Which of these 12 crystals of three elements reaches an elastic constant C11 of 291.81 GPa? A miss of up to 7.00 GPa is allowed. We compute the elastic constant C11 of one candidate after another, using optB88-vdW in CP2K. Earlier calculations give the mean nearest-neighbour distance of each candidate. They are listed below.

| candidate | structure | mean nearest-neighbour distance (Å) |
|---|---|---|
| LiInSi | half-Heusler | 2.7295 |
| SrCa2As2 | P-3m1 | 2.9903 |
| ZnPbSe2 | P3m1 | 2.6215 |
| La2CdS4 | spinel | 2.7212 |
| PbTiO3 | cubic perovskite | 2.1496 |
| SrIBr | P3m1 | 3.1501 |
| ZrSeS | P3m1 | 2.6245 |
| SnPbO3 | cubic perovskite | 2.2445 |
| ReSnS4 | P-6m2 | 2.5311 |
| HfSnS4 | P-3m1 | 2.5867 |
| SnSeS | P3m1 | 2.6977 |
| ReTeS | R3m | 2.5284 |

Earlier results for crystals of three elements show a pattern. Those with a larger mean nearest-neighbour distance mostly have a lower elastic constant C11. This guides our choice.

1. Start with La2CdS4. The calculated elastic constant C11 is 73.79 GPa.
2. A smaller mean nearest-neighbour distance should bring the value up. So we try PbTiO3, at 2.1496 Å. The result is 288.40 GPa.

This is the crystal we were looking for.